### Matching a target band gap within crystals that contain zinc

One candidate at a time, HSE06@PBE runs in GPAW look for a crystal among 10 crystals that contain zinc with a band gap of 2.90 eV, within 0.06 eV. All crystal structures had been relaxed with another method, PBE, before these runs.

Already known for all candidates is the mean atomic mass:

| candidate | mean atomic mass (u) |
|---|---|
| ZnCd2TeSeS (Pmm2) | 88.14 |
| ZnCd3Se2S2 (Cm) | 78.08 |
| MgZnSnO4 (Imma) | 38.91 |
| Zn3Cd3Se2S4 (P3m1) | 68.30 |
| MgZnIn4O8 (F-43m) | 48.35 |
| Mg3Zn2CdTe6 (Pm) | 90.14 |
| Zn5Cd3O8 (Pm) | 49.51 |
| MgZn3O4 (Pm-3m) | 35.56 |
| Mg4ZnS5 (C2/m) | 32.29 |
| ZnBe2Cd4HgSe8 (Cm) | 85.34 |

Earlier results for crystals that contain zinc show that a higher mean atomic mass mostly goes with a smaller band gap, which guides the choice.

Starting with Zn3Cd3Se2S4, the calculated band gap is 1.52 eV.

To go up, the next choice is Mg4ZnS5, whose mean atomic mass of 32.29 u is lower. It gives 2.91 eV.

This crystal fits the target, so the search stops here.